The search covers 12 films that contain germanium and looks for a work function of 4.126 eV within 0.060 eV. Each candidate is calculated in turn with PBEsol in GPAW 26.7.0. The following mean nearest-neighbour distances come from earlier calculations on the candidates.

```
candidate          crystal structure                    film  mean nearest-neighbour distance (Å)
CdCuGe(010)                     Ima2                   6.3 Å                                 2.56
Ti2SiGe(11-20)                 P-6m2                   3.5 Å                                 2.48
Ge2Sb2Te5(010)                    Cm                   9.0 Å                                 2.81
BaPtGe(001)                    P2_13                  10.1 Å                                 2.64
Ca2GeSn(010)                    Amm2                   7.0 Å                                 2.86
ZrGe(001)                  rock salt                  10.8 Å                                 2.67
Ni2SiGe(110)                    Pmm2                   4.5 Å                                 2.33
Mn2Co2SiGe(11-20)              P-6m2                   7.9 Å                                 2.36
CoNiSiGe(010)                 Pmn2_1                  15.8 Å                                 2.29
Ti2Ge2BiSb(100)                    –  7 Å, Bi at the surface                                 2.69
Pd5PtGe3(010)                   Amm2                  17.3 Å                                 2.49
Co2NiSiGe(11-20)                P3m1                   7.6 Å                                 2.31
```

Among films that contain germanium, earlier results show that a larger mean nearest-neighbour distance mostly goes with a smaller work function. This guides the choice of candidates.

1. Starting with Ti2SiGe(11-20), the result is 4.470 eV.
2. Since the value is too high, the next candidate is CdCuGe(010), whose mean nearest-neighbour distance is larger (2.56 Å). Result: 4.337 eV.
3. From a straight line through the last two runs, the target lies near a mean nearest-neighbour distance of 2.69 Å. Ti2Ge2BiSb(100) (2.69 Å) is nearest among the rest and gives 4.145 eV.

The search stops here, since this crystal matches 4.126 eV.